The task is to find, among 8 crystals of space group C222, one with a bulk modulus of 73 GPa to within 3 GPa. Candidates are calculated one by one with PBEsol in the unnamed plane-wave code. Values of the volume per atom from earlier calculations are given for each candidate in the table below.

```
candidate	volume per atom (Å³)
Ti2VGe6	15.03
V2Zn5Pt	13.75
Ti2TaGe6	15.55
Ti2NbGe6	15.59
NbV2Si6	13.15
GaInSb2	24.82
PdPtSn8	23.52
Al5InAs6	23.62
```

Earlier results for crystals of space group C222 show that those with a larger volume per atom mostly have a lower bulk modulus. This guides the choice of candidate.

The first calculation, for Ti2VGe6, yields 135 GPa. With the result above the target, Al5InAs6 follows, having a volume per atom of 23.62 Å³, which is larger. Its result is 69 GPa. A straight line through the last two results puts the target at a volume per atom of about 23.10 Å³. Of the candidates left, PdPtSn8 comes nearest (23.52 Å³), and it gives 71 GPa. That result is within the tolerance, and this crystal is therefore the one sought.